### A crystal with a set effective electron mass among crystals with the spinel structure

Search among 8 crystals with the spinel structure for an effective electron mass of 0.13 mₑ within 0.01 mₑ, calculating one candidate at a time with LDA in SIESTA 5.4.2. Relaxation of the structures was done earlier, with PBE. Each candidate already has a calculated minimum direct gap, listed below.

| candidate | minimum direct gap (eV) |
|---|---|
| Sc2CdO4 | 2.6 |
| ZnIn2O4 | 1.1 |
| Ga2CdO4 | 1.6 |
| Al2CdSe4 | 1.2 |
| Sc2ZnO4 | 2.9 |
| In2CdO4 | 0.8 |
| CdAl2O4 | 2.6 |
| Y2CdSe4 | 0.5 |

Earlier results for crystals with the spinel structure show that those with a larger minimum direct gap mostly have a larger effective electron mass. This guides the choice.

The first candidate, Sc2ZnO4, gives 0.42 mₑ. To bring the result down, In2CdO4 was tried, having a smaller minimum direct gap of 0.8 eV. It gives 0.13 mₑ. That meets the target. The search ends with this crystal after two runs.